Finding the pressure that gives SnTe (rock salt) a target density

For SnTe (rock salt), the density should come to 6.95 g/cm³, within 0.04 g/cm³. Calculations with PBEsol in VASP determine the pressure needed. Calculations are available only at the following settings: 0, 1.5, 3 and 6 GPa.

We start at 0 GPa and obtain 6.59 g/cm³. So far the result is too low. It is known that pressure raises the density. The search therefore continues with 1.5 GPa and obtains 6.79 g/cm³. Drawing a straight line through the last two results puts the target near 2.7 GPa. At the nearest setting, 3 GPa, the result is 6.97 g/cm³. The search is complete, since the result now meets the target of 6.95 g/cm³ within the tolerance. It used three runs.